### Dependence of the band gap of MgAl2C2 (P-3m1) on biaxial strain in the (0001) plane

The biaxial strain in the (0001) plane is sought at which MgAl2C2 (P-3m1) has a band gap of 1.60 eV, with a tolerance of 0.01 eV. Calculations with PBEsol in Quantum ESPRESSO decide the question. Runs can be performed at -1.2, 0, +1.2 and +2.4 %, and at no other setting.

The first run, at 0 %, gives 1.66 eV. Since the result lies above the target and one run fixes no direction, a further run is made at +2.4 %. It yields 1.55 eV.

The linear estimate based on the last two runs is +1.3 %. At +1.2 %, the nearest setting available, the result is 1.61 eV. The deviation from 1.60 eV is within the tolerance. The search is complete after three runs.